## Solution: choosing one of the crystals that contain antimony by its volume per atom

Here I look among 12 crystals that contain antimony for one with a volume per atom of 25.26 Å³ within 0.50 Å³, calculating each candidate in turn with RPBE in VASP 6.6.1.

Known in advance is the mean atomic mass of each candidate, as follows.

```
candidate	mean atomic mass (u)
AgSbSe2 (P4/mmm)	97
In2SbAs (R3m)	107
BaMg2Sb2 (P-3m1)	86
RuSb2 (Pnnm)	115
InSb (zinc blende)	118
GaInSb2 (P-4m2)	107
GaInSb2 (P3m1)	107
Zn2CdSb2P4 (P-42m)	68
Zn3Sb2P4 (P-43m)	63
GaSb (zinc blende)	96
MgSiSbN (P3m1)	47
Al2GaInSb4 (P-4m2)	91
```

Earlier results for crystals that contain antimony show that those with a higher mean atomic mass mostly have a larger volume per atom. I use this to choose the next candidate. First I calculate Zn2CdSb2P4: 25.84 Å³. Too high. I move to a lower mean atomic mass and choose Zn3Sb2P4 (63 u), which gives 24.96 Å³. This crystal meets the requirement, and the search ends.